The aim is to find the strain along [0001] under uniaxial stress at which the maximum zone-centre phonon frequency without LO shift of CuScO2 (R-3m) reaches 662 cm⁻¹, to within 2 cm⁻¹. The maximum zone-centre phonon frequency without LO shift is calculated with PBEsol in VASP. Calculations are available only at the following settings: -1.2, 0, +1.2 and +2.4 %.

The first run, at -1.2 %, gives 708 cm⁻¹.
The first run was made at a setting at one end of the range, and its value was too high, so only settings on one side remain. The next run therefore uses +1.2 %, which gives 677 cm⁻¹.
On a straight line through the two latest runs, the target falls at about +2.4 %. At +2.4 %, the nearest setting, the value is 662 cm⁻¹.
That is close enough to 662 cm⁻¹, and no further runs are made. In total three runs were needed.